Of 15 films with (001) faces that contain selenium, the one whose electron affinity equals 2.556 eV to within 0.100 eV is to be identified. Calculations are done singly, with PBEsol using VASP 6.6.1.

Earlier calculations provide the mean nearest-neighbour distance for every candidate, as given in the following table.

```
candidate         crystal structure                     film  mean nearest-neighbour distance (Å)
CsHgSe(001)                       –   7 Å, Cs at the surface                                2.959
KHgSe(001)                        –    7 Å, K at the surface                                2.925
Ta3In3Se4O8(001)                  –   8 Å, Se at the surface                                2.078
Pb3Te2Se(001)                  Immm                   20.1 Å                                3.073
Mg2PbSe3(001)                     –   9 Å, Mg at the surface                                2.829
Sr2PbSe3(001)                     –   9 Å, Sr at the surface                                3.041
RuSe2(001)                     Pa-3                    5.9 Å                                2.387
Ba2PbSe3(001)                     –   9 Å, Ba at the surface                                3.085
BaSe(001)                 rock salt                   16.4 Å                                3.244
TlHgSe(001)                       –   7 Å, Tl at the surface                                2.911
OsSe2(001)                     Pa-3                    8.9 Å                                2.397
Na3PSeS3(001)                     –  14 Å, Se at the surface                                2.366
Si5Se2O8(001)                     –   9 Å, Se at the surface                                1.681
PbSe(001)                 rock salt                   15.2 Å                                2.936
PdPtSe4(001)                 P2_1/c                   11.8 Å                                2.386
```

Among films with (001) faces that contain selenium, a larger mean nearest-neighbour distance has in earlier results mostly gone with a smaller electron affinity, and the selection is made accordingly.

For PdPtSe4(001), the first candidate, the calculation gave 4.475 eV. The result exceeds the target. The next candidate is therefore Pb3Te2Se(001), whose mean nearest-neighbour distance is larger at 3.073 Å. Its result was 4.469 eV. As the value is too high, the search moved to a larger mean nearest-neighbour distance, choosing BaSe(001) (3.244 Å). The calculation gave 2.545 eV. This identifies the crystal in question, and no further candidates were examined.